# Matching a set surface energy among films with (0001) faces

Target: a surface energy of 3.24 J/m², within 0.09 J/m², among 12 films with (0001) faces. Calculations run one candidate at a time, with LDA in CP2K.

Known mean nearest-neighbour distance of the candidates, taken from earlier calculations:

```
candidate     crystal structure    film  mean nearest-neighbour distance (Å)
Zr(0001)                    hcp  10.2 Å                                 3.01
Al(0001)               P6_3/mmc  11.8 Å                                 2.79
La2O3(0001)               P-3m1  18.1 Å                                 2.41
Y2O3(0001)                 R-3c   5.0 Å                                 2.08
MgSnO3(0001)                R-3  18.8 Å                                 2.00
Y(0001)                     hcp   8.4 Å                                 3.39
Ni3Sn(0001)            P6_3/mmc   8.4 Å                                 2.47
AlCoO3(0001)                R-3   8.6 Å                                 1.80
VSi2(0001)               P6_222   4.2 Å                                 2.41
Si3N4(0001)              P6_3/m   4.4 Å                                 1.65
B6P(0001)                  R-3m   7.9 Å                                 1.71
Te(0001)                 P3_121   9.9 Å                                 2.82
```

In films with (0001) faces, mean nearest-neighbour distance is a useful guide, since earlier results mostly pair a larger mean nearest-neighbour distance with a lower surface energy.

Y2O3(0001) is calculated first and gives 1.66 J/m².

That is below the target, so the next candidate should have a smaller mean nearest-neighbour distance: Si3N4(0001), whose mean nearest-neighbour distance is 1.65 Å. It gives 3.28 J/m².

Close enough to 3.24 J/m², so this crystal is the one looked for.